# Screening crystals of space group I-4 by band gap

We search 10 crystals of space group I-4 for a band gap of 0.85 eV, within 0.06 eV, calculating one candidate at a time with PBEsol in GPAW. The geometry comes from another method: we relax each crystal structure with r2SCAN before computing anything else.

Here is the mean atomic mass for all the candidates, known before we begin:

| candidate | mean atomic mass (u) |
|---|---|
| BeCdSnPbAs4 | 93.38 |
| ScAlCuAgS4 | 46.45 |
| ZrSnS4 | 56.36 |
| Ga2CuAuS4 | 66.03 |
| CuAg2AsSe4 | 83.76 |
| SrCdSn2P4 | 70.17 |
| CaMgSi2P4 | 30.56 |
| HfSnS4 | 70.91 |
| MgZnAlCuTe4 | 86.33 |
| BeAg2PbSe4 | 93.48 |

Earlier results for crystals of space group I-4 show that those with a higher mean atomic mass mostly have a smaller band gap. We use that to pick which candidate to try.

We begin with BeAg2PbSe4 and get 0.00 eV. That is too low, so we pick a crystal with a lower mean atomic mass: Ga2CuAuS4, at 66.03 u, which gives 0.34 eV. Too low. We move to a lower mean atomic mass and take ScAlCuAgS4, whose mean atomic mass is 46.45 u. It gives 1.50 eV. We take a linear estimate through the last two results: a mean atomic mass of about 57.42 u. The best match left is ZrSnS4, at 56.36 u, which gives 1.30 eV. Here the search comes up empty. The rule and the data so far tell us to look for a mean atomic mass between 56.36 u and 66.03 u. We go through the remaining candidates, and none of them lies there. Of all the results, the value for ZrSnS4, 1.30 eV, comes nearest.